**Matching a wanted ionisation energy within films with (110) faces**

Among 14 films with (110) faces, I looked for one with an ionisation energy of 8.699 eV, within 0.200 eV. I calculated the ionisation energy with r2SCAN in GPAW, one candidate at a time.

Each candidate's band gap is known from earlier calculations and is given in the following table.

```json
[
  {"candidate": "Al3As2N(110)", "crystal structure": "–", "film": "12 Å, N at the surface", "band gap (eV)": 0.3},
  {"candidate": "BiVO4(110)", "crystal structure": "I4_1/amd", "film": "7.7 Å", "band gap (eV)": 2.4},
  {"candidate": "AlPO4(110)", "crystal structure": "C222_1", "film": "5.1 Å", "band gap (eV)": 6.6},
  {"candidate": "InAgSe2(110)", "crystal structure": "I-42d", "film": "10.7 Å", "band gap (eV)": 1.3},
  {"candidate": "NaHS(110)", "crystal structure": "P2_1/m", "film": "8.7 Å", "band gap (eV)": 3.9},
  {"candidate": "TiRuTe(110)", "crystal structure": "half-Heusler", "film": "4.3 Å", "band gap (eV)": 0.3},
  {"candidate": "Al2InN3(110)", "crystal structure": "Cmc2_1", "film": "14.7 Å", "band gap (eV)": 2.1},
  {"candidate": "LiI(110)", "crystal structure": "rock salt", "film": "10.6 Å", "band gap (eV)": 4.2},
  {"candidate": "K2SiF6(110)", "crystal structure": "Fm-3m", "film": "5.7 Å", "band gap (eV)": 7.9},
  {"candidate": "SrS(110)", "crystal structure": "rock salt", "film": "16.9 Å", "band gap (eV)": 2.5},
  {"candidate": "AlN(110)", "crystal structure": "zinc blende", "film": "7.7 Å", "band gap (eV)": 2.8},
  {"candidate": "MgSe(110)", "crystal structure": "zinc blende", "film": "10.5 Å", "band gap (eV)": 3.3},
  {"candidate": "Al7Sb2As5(110)", "crystal structure": "–", "film": "14 Å, Sb at the surface", "band gap (eV)": 0.6},
  {"candidate": "Na2Se(110)", "crystal structure": "antifluorite", "film": "4.8 Å", "band gap (eV)": 2.6}
]
```

Among films with (110) faces, the earlier calculations mostly pair a larger band gap with a higher ionisation energy. I applied this rule only to films with (110) faces when choosing the next candidate.

The search began with Al7Sb2As5(110), which gave an ionisation energy of 4.989 eV.

Since the result was too low, the next candidate needed a larger band gap. I chose AlPO4(110), with 6.6 eV, and got 8.818 eV.

The value is close enough to 8.699 eV, so this crystal is the one I wanted, found after two runs.